The target is a defect formation energy of 1.8 eV with a tolerance of 0.2 eV, among 11 boron vacancies in crystals that contain boron. Calculations use PET-OMat-S in UPET, one candidate at a time.

From earlier calculations, the candidates have the following outward shifts of the neighbours:

\begin{tabular}{lrrr}
\hline
candidate & crystal structure & defect & mean outward shift of neighbours (Å) \\
\hline
Ni23B6 & Fm-3m & B vacancy, cell of 28 atoms & 0.0 \\
Sc2BC2 & I4/mmm & B vacancy, −0.75\% biaxial strain in the (001) plane, cell of 24 atoms & 0.3 \\
B4SbP3 & P-43m & B vacancy, cell of 31 atoms & -0.1 \\
HfB2 & P6/mmm & B vacancy, cell of 53 atoms & 0.1 \\
TiNbB4 & P6/mmm & B vacancy, cell of 53 atoms & 0.0 \\
B5P4N & Cm & B vacancy (site 3 of 5), cell of 29 atoms & 0.2 \\
AlInBN3 & Cm & B vacancy (next to 3 N), cell of 35 atoms & 0.3 \\
AlB5As6 & Pm & B vacancy (site 4 of 5), cell of 23 atoms & 0.0 \\
FeCoB & Fmmm & B vacancy, cell of 35 atoms & 0.0 \\
ZnRuB4 & Pmm2 & B vacancy (site 2 of 2), cell of 23 atoms & -0.1 \\
Al2GaB3N6 & P31m & B vacancy, cell of 35 atoms & 0.0 \\
\hline
\end{tabular}

Earlier calculations on boron vacancies in crystals that contain boron show outward shifts of the neighbours and defect formation energies rising mostly together: a larger outward shift of the neighbours tends to come with a higher defect formation energy. The search relies on this.

1. For the B vacancy in ZnRuB4, the first candidate, the calculated defect formation energy is 0.8 eV.
2. The result lies below the target. A crystal with a larger outward shift of the neighbours comes next, the B vacancy in TiNbB4 (0.0 Å), and gives 1.9 eV.

This crystal is the match, and the search concludes.